To find which of 14 crystals of space group I4/mmm that contain bromine reaches a minimum direct gap of 3.7 eV to within 0.1 eV, candidates were calculated in turn using PBEsol as implemented in Quantum ESPRESSO 7.5. The table below lists the candidates together with their formation energy, taken from earlier calculations.

```json
[
  {"candidate": "K2Na2Br2O", "formation energy (eV/atom)": -1.46},
  {"candidate": "Mg3Br4F2", "formation energy (eV/atom)": -2.11},
  {"candidate": "Cu3BrCl2", "formation energy (eV/atom)": -0.22},
  {"candidate": "CsBrF", "formation energy (eV/atom)": -1.94},
  {"candidate": "Li5Br4F", "formation energy (eV/atom)": -1.78},
  {"candidate": "Ag3BrCl2", "formation energy (eV/atom)": -0.41},
  {"candidate": "Rb2SnBr4Cl2", "formation energy (eV/atom)": -1.43},
  {"candidate": "K3BrCl2", "formation energy (eV/atom)": -1.95},
  {"candidate": "Cs3I2Br", "formation energy (eV/atom)": -1.77},
  {"candidate": "NaBrF", "formation energy (eV/atom)": -1.76},
  {"candidate": "Cs3Rb2I3Br2", "formation energy (eV/atom)": -1.76},
  {"candidate": "Cd3Br4F2", "formation energy (eV/atom)": -1.23},
  {"candidate": "Cs2SnBr4Cl2", "formation energy (eV/atom)": -1.48},
  {"candidate": "Na5Br4F", "formation energy (eV/atom)": -1.76}
]
```

Earlier results for crystals of space group I4/mmm that contain bromine show that those with a higher formation energy mostly have a smaller minimum direct gap, and this trend guided the choice.

Starting with K3BrCl2, the calculation gives a minimum direct gap of 4.7 eV.

This is too high, so a crystal with a higher formation energy is taken next: Cs2SnBr4Cl2, with a formation energy of −1.48 eV/atom. It gives 1.4 eV.

A linear estimate from the two latest results places the target near a formation energy of −1.81 eV/atom. The nearest remaining crystal is Li5Br4F (−1.78 eV/atom), which yields 3.7 eV.

Its result meets the target of 3.7 eV within the tolerance, which identifies it as the crystal sought.